In this example we search among 16 films that contain titanium. The goal is a work function of 3.6 eV, within 0.1 eV. We run LDA calculations in CP2K 2026.2, one candidate after another.

The next table shows one known value per candidate. It is the mean nearest-neighbour distance, taken from earlier calculations.

```
candidate,crystal structure,film,mean nearest-neighbour distance (Å)
Ti5Al2Si3(010),–,"9 Å, Al at the surface",2.4644
ScTiN2(010),Pmmn,8.8 Å,2.0681
TiNiSi2(100),Pmmn,9.6 Å,2.3099
Ti5VN6(100),C2/m,18.8 Å,2.0318
TiAg(110),P4/nmm,6.1 Å,2.7484
TiMo2S4(010),C2/m,6.3 Å,2.3237
TiNiSi4(11-20),R-3m,9.1 Å,2.3038
TiN(110),rock salt,6.0 Å,1.9866
TiSi(010),Cmmm,16.4 Å,2.5984
Ti2C(001),Fd-3m,6.4 Å,2.0470
ZrTiMo2C4(010),C2/m,7.7 Å,2.0649
Ti2AlMo(110),Heusler,4.4 Å,2.5525
TiCoSi(001),Pnma,10.2 Å,2.3184
ZrTiSi3Ge(100),C2,8.7 Å,2.5041
ZrTiSi2Ge2(110),F222,4.3 Å,2.5235
Ti2CO(11-20),R-3m,6.0 Å,2.0067
```

Here is a useful pattern from earlier results. Among films that contain titanium, the work function is mostly larger when the mean nearest-neighbour distance is larger. This guides the search.

Our first choice is TiCoSi(001). For it we obtain 3.8 eV. The result is above what we want. We turn to TiNiSi4(11-20), which has a smaller mean nearest-neighbour distance of 2.3038 Å. Its calculation gives 4.8 eV. With TiNiSi4(11-20), we got further from the target. The rule of thumb did not work here. Other things besides the mean nearest-neighbour distance matter. The search goes on. To lower the result, TiN(110) is chosen for its smaller mean nearest-neighbour distance of 1.9866 Å. It gives 3.6 eV. That is a match. The crystal meets the target of 3.6 eV, and the search ends after three runs.